Which of 10 crystals of space group P4mm has a minimum direct gap of 2.11 eV, within 0.08 eV? The minimum direct gap is calculated for one candidate at a time with LDA in ABINIT 10.8.3. All structures used here were relaxed beforehand with PBEsol. The table below lists the known mean atomic mass of every candidate.

\begin{tabular}{lr}
\hline
candidate & mean atomic mass (u) \\
\hline
CaHf2PbO6 & 70.03 \\
Sr2TiPbO6 & 52.63 \\
CaTi2PbO6 & 43.90 \\
ZrTiPb2O6 & 64.95 \\
K3TaNb2O9 & 41.87 \\
WSO6 & 38.99 \\
TiSnPb2O6 & 67.70 \\
HfTiPb2O6 & 73.68 \\
Sr2ZrTiO6 & 41.03 \\
SrHfO3 & 62.82 \\
\hline
\end{tabular}

Earlier results for crystals of space group P4mm show that those with a higher mean atomic mass mostly have a larger minimum direct gap. This tendency guides the choice among the candidates.

A first calculation for CaTi2PbO6 yields 2.74 eV.

This is too high, so a crystal with a lower mean atomic mass comes next: WSO6, whose mean atomic mass is 38.99 u. It gives 1.39 eV.

A straight line through the last two results puts the target at a mean atomic mass of about 41.61 u. Of the crystals left, K3TaNb2O9 comes nearest, with 41.87 u, and gives 2.32 eV.

From the last two results, a linear estimate suggests a mean atomic mass of about 41.22 u. We therefore calculate Sr2ZrTiO6, whose mean atomic mass of 41.03 u is the closest left, and obtain 2.28 eV.

For the wanted crystal, the guiding rule and the computed results point to a mean atomic mass in the range from 38.99 u to 41.03 u. None of the candidates not yet tried lies within that range, and so the search stops after the four runs. The nearest value we obtained was 2.28 eV, for Sr2ZrTiO6.